The search covers 9 crystals that contain silicon and seeks a bulk modulus of 183.10 GPa, within 4.00 GPa. Each step is one PET-OMat-S calculation in UPET 0.3.1.

Earlier calculations give the formation energy of each candidate:

```
candidate    structure  formation energy (eV/atom)
TiTaSiGe        Pmn2_1                       −0.33
HfPdRuSi2        I-4m2                       −0.70
TiCo2PtSi4          Pm                       −0.49
Hf2CoNi3Si4      P-4m2                       −0.75
NbPd2MoSi2      Pmn2_1                       −0.55
HfMoSi            Ima2                       −0.51
ZnAg6Si           Pmm2                        0.05
Si7Ge             Amm2                        0.01
TiNi6Si4         P-6m2                       −0.60
```

Earlier results for crystals that contain silicon show that those with a higher formation energy mostly have a lower bulk modulus. This guides the choice.

The first candidate is Si7Ge. Its bulk modulus comes out as 83.78 GPa. Since the value is too low, the next candidate has a lower formation energy: HfPdRuSi2, with −0.70 eV/atom. Result: 180.55 GPa. This crystal meets the target 183.10 GPa, and the search ends.